**Finding the shear strain between [001] and [110] that gives Fe4Co3Pd (Im-3m) a desired mean nearest-neighbour distance**

To find out which shear strain between [001] and [110] gives Fe4Co3Pd (Im-3m) a mean nearest-neighbour distance of 2.457 Å, within 0.002 Å, we carry out a series of EAM calculations in LAMMPS 22 Jul 2025. Calculations are available only at the following settings: 0, +1.2, +2.4 and +3.6 %.

Starting at 0 %, the result is 2.486 Å. Starting at the limit of the range, the first run gave too high a value. The remaining settings all lie on one side of it. Of these, +1.2 % comes next. Its run gives 2.472 Å. A linear estimate from the last two points puts the target near +2.5 %, so we run at +2.4 %, the closest setting, and obtain 2.458 Å. With that, the target is met within the tolerance, and the search ends.